## GaSb (zinc blende): setting the uniaxial stress by strain along [111] under uniaxial stress

The task is to find the strain along [111] under uniaxial stress at which the uniaxial stress of GaSb (zinc blende) reaches 2.8 GPa, within 0.3 GPa. We answer this with LDA calculations in GPAW 26.7.0. You can pick from -3, -1.5, +1.5 and +3 %, and no other settings are possible for the runs.

The first setting is -3 %, which gives -3.0 GPa. A value that is too low has to be corrected, and because more stretching needs more tensile stress, the correction means going to -1.5 %. That run gives -1.5 GPa. Fitting a straight line to the last two points gives about +2.8 %. The closest setting we can use is +3 %, with a result of 2.9 GPa. This value is close enough to the target, and we stop after three runs.